# Adjusting pressure to reach a chosen lattice parameter a in Zr2HfNb2N5 (I4mm)

The task was to determine at which pressure Zr2HfNb2N5 (I4mm) has a lattice parameter a of 3.09 Å to within 0.01 Å. I answered it with PET-OMAD-S runs in UPET 0.3.1. The available settings are limited to 0, 5, 10 and 20 GPa, and I have no runs at any other value.

Starting point: 5 GPa, result 3.13 Å. The last value was too high. Because pressure usually shortens the lattice parameters, I chose 20 GPa for the next run, and it gave 3.09 Å. The result lies within the tolerance of the target, so no further runs are needed.